Among 11 crystals of three elements, a crystal with a band gap of 3.41 eV, within 0.20 eV, was sought by calculating the band gap of one candidate after another with PBE in the unnamed code. Values of the formation energy from earlier calculations are available for all candidates and are given in the table.

| candidate | structure | formation energy (eV/atom) |
|---|---|---|
| NbVW2 | P2/m | −0.0415 |
| Zr3HfO8 | P-4m2 | −3.3900 |
| Ti2Si3Ge | C2 | −0.5049 |
| Mg6ZnO7 | R-3m | −2.4821 |
| CdSnP2 | I-42d | −0.1251 |
| TiMo2N3 | P-6m2 | −0.7536 |
| Co4PtGe | P-6m2 | 0.0349 |
| Mg3ZnO4 | P4/mmm | −2.3325 |
| Cd5TeSe4 | I-4m2 | −0.5871 |
| SrBe3O4 | P-62c | −2.7498 |
| LiI3O8 | P-4 | −0.5574 |

Earlier results for crystals of three elements show that those with a higher formation energy mostly have a smaller band gap, and this trend guided the choice.

The search begins with NbVW2, which gives 0.00 eV.

This is too low, so a crystal with a lower formation energy is taken next: Mg6ZnO7, with a formation energy of −2.4821 eV/atom. It gives 3.34 eV.

This crystal is therefore the one that was sought, and the search ended there.